## Selecting from crystals of four elements a crystal with a chosen formation energy

The task is to find which of 13 crystals of four elements has a formation energy of -2.62 eV/atom, within 0.09 eV/atom. The formation energy is calculated with PBE in the unnamed code, one candidate at a time. We begin from the mean nearest-neighbour distance of the candidates, available from earlier calculations and listed below.

| candidate | structure | mean nearest-neighbour distance (Å) |
|---|---|---|
| Cs2TlPb3I9 | P-3m1 | 3.399 |
| Zn2InAgSe4 | Cm | 2.516 |
| Sc6Cr2CN | Fm-3m | 2.433 |
| MgZnCd2S4 | Pmmm | 2.660 |
| Mg2TaAlO6 | Fm-3m | 2.036 |
| V2RuWO10 | Pmn2_1 | 1.767 |
| TiRuPb2O6 | P4/mmm | 2.135 |
| TiTa2NbO8 | C2/m | 2.031 |
| Al2In3As3N2 | Cm | 2.207 |
| AlIn3Sb2P2 | Amm2 | 2.595 |
| YAlGaN3 | P3m1 | 2.181 |
| HfNbCrN3 | P3m1 | 2.105 |
| Zr2Ge2TeO | P4mm | 2.636 |

Among crystals of four elements, a larger mean nearest-neighbour distance has mostly gone together with a higher formation energy in earlier results, and the search makes use of this.

First we calculate Mg2TaAlO6, which gives -2.45 eV/atom.

To bring the value down, we move to a smaller mean nearest-neighbour distance and take TiTa2NbO8, at 2.031 Å. The calculation gives -2.68 eV/atom.

With this, the crystal that matches the target of -2.62 eV/atom has been found.